## Thickness of a film with (10-11) faces as a means of setting the mean nearest-neighbour distance of Ag (R-3m)

At which thickness of a film with (10-11) faces does the mean nearest-neighbour distance of Ag (R-3m) reach 2.861 Å, within 0.002 Å? Calculations with EAM in LAMMPS 22 Jul 2025 are used to answer this. Calculations are available at 4.9, 7.4, 9.8 and 12.3 Å and at no other settings.

The search opens with a run at 7.4 Å, which gives 2.855 Å.

Because one result cannot indicate the direction, and this one lies below the target, a second point at 12.3 Å is calculated. It comes out at 2.865 Å.

At 9.8 Å, between 7.4 Å and 12.3 Å, whose results enclose the target, the calculation gives 2.860 Å.

With this result inside the tolerance, the search stops here, having taken three runs.